Choice of a crystal with a prescribed net spin moment per atom from crystals that contain nickel

I searched 12 crystals that contain nickel for a net spin moment per atom of 1.36 μB within 0.02 μB. The net spin moment per atom of each candidate was computed individually with r2SCAN in VASP.

Earlier calculations provide the following values of the mean nearest-neighbour distance for the candidates.

<table>
<tr><th>candidate</th><th>mean nearest-neighbour distance (Å)</th></tr>
<tr><td>Cr3NiBi4 (P-3m1)</td><td>2.81</td></tr>
<tr><td>SrNiO2 (Cmcm)</td><td>2.05</td></tr>
<tr><td>NiPd3 (C2/c)</td><td>2.64</td></tr>
<tr><td>CoNiCuPd (Pmm2)</td><td>2.49</td></tr>
<tr><td>Ni2Pd (P-3m1)</td><td>2.48</td></tr>
<tr><td>Y2NiO4 (I4/mmm)</td><td>2.03</td></tr>
<tr><td>Ba2NiF6 (I4/mmm)</td><td>2.25</td></tr>
<tr><td>Cs4MnNi3F12 (R-3m)</td><td>2.23</td></tr>
<tr><td>Co3NiSiGe (Pm)</td><td>2.33</td></tr>
<tr><td>FeCoNi6B4 (Amm2)</td><td>2.10</td></tr>
<tr><td>Co2NiCu3 (P-3m1)</td><td>2.41</td></tr>
<tr><td>NiF3 (R-3)</td><td>1.82</td></tr>
</table>

For crystals that contain nickel, earlier results indicate that the net spin moment per atom is mostly larger where the mean nearest-neighbour distance is larger. I chose the candidates accordingly.

I began with Co3NiSiGe, which gave 0.41 μB. With the result too low, a larger mean nearest-neighbour distance was called for, and Cr3NiBi4 (2.81 Å) came next, giving 1.35 μB. With this result inside the tolerance, this crystal is the one sought, found after two runs.